### Locating a crystal with a specified density among crystals of space group Cmmm that contain oxygen

The question was which of 9 crystals of space group Cmmm that contain oxygen had a density of 5.8 g/cm³, within 0.1 g/cm³. The density was calculated for one candidate at a time with LDA in SIESTA. Each candidate's mean atomic mass was available in advance and is shown in the table below.

```
candidate	mean atomic mass (u)
Sb3O7F	45.12
HfTi2Pb3O9	69.32
ReW2O9	58.16
HfTi3O8	37.51
GeSnO4	42.56
NbSb2O7F	42.49
TaVO4	49.31
Hf3TiO8	59.28
KTaO3	53.61
```

Previous results for crystals of space group Cmmm that contain oxygen indicated that the mean atomic mass and the density mostly rose together, with a higher mean atomic mass usually meaning a higher density. This informed the selection.

The calculation for Sb3O7F, the first candidate, gave 6.1 g/cm³.

This was too high, so a crystal with a lower mean atomic mass was tried next: GeSnO4, with a mean atomic mass of 42.56 u. It gave 6.6 g/cm³.

Contrary to the rule of thumb, GeSnO4 moved the result away from the target. The mean atomic mass evidently did not decide the outcome on its own, and the search went on. As the result lay above the target, HfTi3O8 was taken next for its lower mean atomic mass of 37.51 u, and it gave 5.9 g/cm³.

This was the crystal that had been sought, and the search ended there.